Of 11 crystals that contain aluminium, I want the one whose volume per atom is 12.0 Å³, within 0.5 Å³. Calculations with PET-MAD-S 1.6 in UPET 0.3.1 are done for one candidate at a time. The mean atomic mass of each candidate is already known and is listed below.

<table>
<tr><th>candidate</th><th>structure</th><th>mean atomic mass (u)</th></tr>
<tr><td>AlRu</td><td>CsCl type</td><td>64.03</td></tr>
<tr><td>LiAlGeO4</td><td>I-4</td><td>24.36</td></tr>
<tr><td>Al3S4</td><td>Fd-3m</td><td>29.88</td></tr>
<tr><td>AlCu</td><td>NiAs type</td><td>45.26</td></tr>
<tr><td>Al3In</td><td>I4/mmm</td><td>48.94</td></tr>
<tr><td>Al2GaP3</td><td>I-4m2</td><td>36.10</td></tr>
<tr><td>Al3In4As7</td><td>C2</td><td>76.05</td></tr>
<tr><td>MgAlGaO4</td><td>R3m</td><td>26.43</td></tr>
<tr><td>Ti2AlGa</td><td>Pmmm</td><td>48.11</td></tr>
<tr><td>Al3In2As3P2</td><td>R3m</td><td>59.73</td></tr>
<tr><td>Sr2TaAlO6</td><td>Fm-3m</td><td>47.92</td></tr>
</table>

For crystals that contain aluminium, earlier results suggest that a higher mean atomic mass mostly goes with a larger volume per atom, and the choice of candidates follows this. First candidate: Al3In2As3P2, with a volume per atom of 24.0 Å³. Since the value is too high, a lower mean atomic mass is needed. LiAlGeO4 has 24.36 u and gives 12.1 Å³. With this, the crystal that meets the target of 12.0 Å³ is found, and the search ends.